For AlGa2InSb4 (Cm), we looked for the strain along [100] under uniaxial stress at which the mean nearest-neighbour distance was 2.7171 Å, give or take 0.0003 Å. We ran PBE in CP2K at one setting after another. We restricted ourselves to 0, +0.5, +1 and +1.5 %, because no calculations could be carried out at any other setting.

We began with a run at +1.5 %, which gave 2.7254 Å.

We were too high at this stage. Since stretching a crystal usually moves its atoms apart, we moved to +1 %, on the side that should correct this. That run gave 2.7220 Å.

The last two runs defined a straight line, which met the target at about +0.28 %. We chose +0.5 % as the nearest setting, and it gave 2.7180 Å.

The last step went the right way but not far enough. We moved further, to 0 %, and got 2.7172 Å.

Since this was close enough to the target of 2.7171 Å, no further runs were needed.

The following table summarizes each run described above, from the first to the last.

```
strain (%)  mean nearest-neighbour distance (Å)
1.5                                      2.7254
1                                        2.7220
0.5                                      2.7180
0                                        2.7172
```